Target: a mean nearest-neighbour distance of 2.4016 Å, within 0.0300 Å, among 11 crystals that contain gallium. Each candidate is calculated in turn using r2SCAN in the unnamed code.

The table gives the known mean atomic mass for every candidate.

```
candidate	mean atomic mass (u)
Ga4SiGeS2 (I-4)	55.47
TiGa2 (P6/mmm)	62.44
TiGaNi (P-62m)	58.76
AlGa3In2P6 (P3m1)	54.30
AlGaIn2Sb4 (Cm)	101.67
AlGa2InSb4 (Pm)	96.04
Ga2CoNi (P4mm)	64.27
AlGaInN3 (P6_3mc)	42.26
Al2Ga3As5 (Imm2)	63.77
GaSn3 (Fm-3m)	106.46
LuGaO3 (C2/m)	58.54
```

In crystals that contain gallium, as earlier results show, a larger mean nearest-neighbour distance mostly accompanies a higher mean atomic mass. The search uses this as a guide.

The search starts with TiGaNi, which gives 2.4827 Å.

Too high, so the search moves to a lower mean atomic mass and takes AlGa3In2P6, with 54.30 u. The result is 2.3891 Å.

The result is close enough to the target, and the search among crystals stops here.